## Solution: picking one of the crystals of three elements with a set Debye temperature

Using SevenNet-0 in SevenNet, candidates among 16 crystals of three elements are calculated one by one until one has a Debye temperature within 20.00 K of 314.89 K.

The mean nearest-neighbour distance of each candidate is known from earlier calculations:

```
candidate	structure	mean nearest-neighbour distance (Å)
Zn2In2O5	P6_3/mmc	2.0418
ScFeO3	R3c	2.0035
Ca2ClF3	R3m	2.3824
Zr3TiSe8	Amm2	2.5891
Fe2NiPt	Pmmm	2.5014
LaSbO4	Cmc2_1	2.0592
Al4SiO8	C2/m	1.7799
LaScO3	P2/m	2.1938
PbSnS2	P4/mmm	2.9605
FeHgPt2	P4/mmm	2.6758
Fe2PdPt	Cmmm	2.6900
Ti2CuMo9	C2/m	2.6894
Na4GeO3	Cc	2.0973
Ba3Sn2O7	I4/mmm	2.2657
Pd4Se5S3	R3	2.3967
FeCo2Ni	P4mm	2.4488
```

For crystals of three elements, earlier results suggest that a larger mean nearest-neighbour distance mostly comes with a lower Debye temperature. The candidates are picked with this in mind.

Starting with Ti2CuMo9, the result is 255.69 K. To bring the value up, Zr3TiSe8 is taken next, since its mean nearest-neighbour distance is smaller (2.5891 Å). The result is 151.02 K. Against the rule of thumb, Zr3TiSe8 moved the value away from the target. The mean nearest-neighbour distance alone does not decide, and the search goes on. To bring the value up, Ba3Sn2O7 is taken next, since its mean nearest-neighbour distance is smaller (2.2657 Å). The result is 386.39 K. By a linear estimate from the last two results, the target lies at a mean nearest-neighbour distance near 2.3639 Å. Closest among the rest is Ca2ClF3, at 2.3824 Å, which gives 368.63 K. Above the target: a larger mean nearest-neighbour distance is needed, and Fe2NiPt, at 2.5014 Å, gives 321.11 K. Match found. The search is complete after five runs.